From a set of 12 crystals of space group P-4m2, a crystal with a mean nearest-neighbour distance of 2.34 Å (tolerance 0.02 Å) is sought. The calculations are carried out with PET-MAD-S 1.6+D3(BJ) in UPET, for one candidate at a time.

Each candidate is listed below with its previously known mean atomic mass.

```
candidate   mean atomic mass (u)
ZrSnS4                     56.36
GeSiC2                     31.18
Al2SbP                     51.67
Ga3CuP2Te2                 73.73
ScInN2                     46.95
LaTaO4                     63.98
Ba2Hf2N3F3                 73.07
CdHgS2                     94.28
GaAlP2                     39.66
MgHgS2                     72.25
AlBAs2                     46.91
Ga2SbAs                    84.03
```

Among crystals of space group P-4m2, earlier results indicate that a higher mean atomic mass mostly goes with a larger mean nearest-neighbour distance. The choice of candidates follows this trend. The first candidate is Al2SbP, whose mean nearest-neighbour distance comes out as 2.47 Å. With the value too high, GaAlP2 is chosen next for its lower mean atomic mass of 39.66 u. The calculation returns 2.35 Å. The deviation from the target is within the tolerance, which identifies this crystal as the one sought.